### Finding the biaxial strain in the (0001) plane at which LaBr3 (P6_3/m) reaches a target band gap

The aim was to find the biaxial strain in the (0001) plane that brings the band gap of LaBr3 (P6_3/m) to 4.628 eV, within a tolerance of 0.010 eV, on the basis of HSE06 calculations carried out in Quantum ESPRESSO. Prior to these calculations, all structures were relaxed with PBEsol. Runs can be carried out only at -2.4, -1.2, 0, +1.2 and +2.4 %, with no intermediate settings.

The search starts at 0 % with a result of 4.571 eV.

This falls below the target, so a second run at +2.4 % was needed to see which way to proceed, and it gives 4.441 eV.

A straight line through the last two runs reaches the target at about -1.1 %. The nearest available setting is -1.2 %, which gives 4.635 eV.

The value is within the tolerance, which ends the search.